Calculations with MACE-MPA-0 in MACE are used to identify, among 10 crystals of space group P-6m2 that contain phosphorus, a crystal with a volume per atom of 11.91 Å³, within 0.70 Å³. Candidates are taken one at a time.

The mean atomic mass of each candidate is already known and is listed below.

```
candidate  mean atomic mass (u)
Nb2AsP                     72.9
Ta2P3                      91.0
CaPbP                      92.8
Al4AsPO3                   29.1
SrPbP                     108.6
BaPbP                     125.2
Y4P2Se3                    72.7
ScCo6AsP3                  51.5
La2FeP2Se                  79.1
Ni2AsP                     55.8
```

The choice was guided by a trend found in earlier results for crystals of space group P-6m2 that contain phosphorus: where the mean atomic mass is higher, the volume per atom is mostly larger as well. The search begins with Y4P2Se3, which gives 27.38 Å³. The value exceeds the target. The next candidate therefore has a lower mean atomic mass: ScCo6AsP3, at 51.5 u, which gives 11.86 Å³. This crystal is therefore the one sought.